Finding a crystal with a target minimum direct gap among crystals of space group Pmmm

To find a minimum direct gap of 0.81 eV, within 0.20 eV, among 11 crystals of space group Pmmm, I ran GLLB-SC calculations in GPAW 26.7.0 for one candidate after another. The geometries used here come from an earlier relaxation with r2SCAN.

For guidance, the table gives the known mean atomic mass of every candidate.

```
candidate,mean atomic mass (u)
Si3GeO8,24
Ti2SiSnO8,31
ZrTiO4,34
HfTiSi2O8,34
SnSiO4,35
HfTiO4,48
Zr3SiO8,36
Y3ScIn2N6,52
TlPbI2Br,149
Zr3HfO8,48
Pb8Se5S3,134
```

Earlier results for crystals of space group Pmmm show that those with a higher mean atomic mass mostly have a smaller minimum direct gap, and this is used to guide the choice of candidates.

Starting with Y3ScIn2N6, the result is 1.30 eV. The value is too high. Moving to a higher mean atomic mass, the next candidate was Pb8Se5S3, with 134 u, and it gave 0.93 eV. With this result, the crystal sought has been found, after two runs.